## Search over biaxial strain in the (0001) plane for a chosen density of CoCuPd (P-3m1)

At which biaxial strain in the (0001) plane does the density of CoCuPd (P-3m1) reach 9.97 g/cm³, within 0.02 g/cm³? I answer this with EAM calculations in LAMMPS 22 Jul 2025. Only the following settings can be used for a run: -1.5, -0.75, 0, +0.75 and +1.5 %.

My first run is at 0 % and gives 9.87 g/cm³.

The value so far is too low. Since stretching a crystal usually lowers its density, I moved to −0.75 %, which gave 9.96 g/cm³. The search is complete after two runs, as the result falls within the tolerance.